Calculations with MACE-MPA-0 in MACE 0.3.16 are used to find out at which pressure the lattice parameter a of Sr2TiNbO6 (P4/mmm) equals 4.0052 Å, to within 0.0030 Å. Only the settings 0, 2, 4 and 8 GPa can be computed.

The search starts at 0 GPa, where the result is 4.0212 Å. So far the value is too high. It is known that pressure usually shortens the lattice parameters, and this points to 4 GPa as the next setting. The run there returns 3.9920 Å. From the last two runs, a linear estimate puts the target at about 2.2 GPa. The run is made at 2 GPa, the nearest available setting, and gives 4.0062 Å. That is close enough to the target of 4.0052 Å, and the search stops after three runs.